# On the strain along [001] under uniaxial stress required for a given band gap of Zn3CdHgTe5 (Cm)

The task is to find the strain along [001] under uniaxial stress at which the band gap of Zn3CdHgTe5 (Cm) reaches 0.541 eV, within 0.006 eV. This is answered by calculations with PBEsol in VASP. The settings for which runs can be made are limited to 0, +1, +2 and +3 %. Values between or beyond these cannot be calculated.

Starting at 0 %, the calculation gives 0.557 eV. The first run, at the extreme setting, gave a value that was too high, which leaves only one direction open. The run at +2 % comes next and yields 0.499 eV. Drawing a straight line through the last two points puts the target near +0.6 %. The next run is therefore made at +1 %, the nearest available setting, and gives 0.529 eV. Neither 0 % nor +1 % gives a result within the tolerance, although the target of 0.541 eV lies between them and they are neighbours among the available settings. The nearer one is +1 %, with 0.529 eV. By linear interpolation, the target would be reached at about +0.6 %.